Question: which of the 11 crystals that contain boron has a formation energy of −1.0648 eV/atom, within 0.0500 eV/atom? The formation energy is calculated with PBEsol in CP2K, one candidate at a time.

The volume per atom of each candidate is known from earlier calculations:

| candidate | volume per atom (Å³) |
|---|---|
| Nb4BP2C (P-3m1) | 13.7 |
| Nb2B2S7O (Cm) | 16.3 |
| GaBAsP (R3m) | 17.1 |
| Ga2B3PN4 (Imm2) | 9.2 |
| GaB2SbAs2 (I-4m2) | 18.3 |
| LaNiBN (P4/nmm) | 12.8 |
| AlB3Sb2N2 (Pmm2) | 13.6 |
| AlBN2 (R3m) | 8.3 |
| Nb4BTe2C (P-3m1) | 16.5 |
| Al2B2SbN3 (Amm2) | 14.4 |
| B3AsP2 (Cmc2_1) | 12.3 |

Among crystals that contain boron, a larger volume per atom has mostly gone with a higher formation energy in earlier results. The choice of candidate follows this trend.

1. First, Nb2B2S7O. Result: −0.8266 eV/atom.
2. Too high. Next candidate, smaller in volume per atom: Al2B2SbN3 (14.4 Å³), with −0.2434 eV/atom.
3. Against the rule of thumb, Al2B2SbN3 moved the result away from the target. Volume per atom alone does not decide, and the search goes on. Since the last result is too high, the next candidate has a smaller volume per atom: Ga2B3PN4, at 9.2 Å³, giving −0.5179 eV/atom.
4. Too high, so a crystal with a smaller volume per atom is next: AlBN2, with volume per atom 8.3 Å³. It gives −1.0734 eV/atom.

This crystal is the one sought, and the search ends.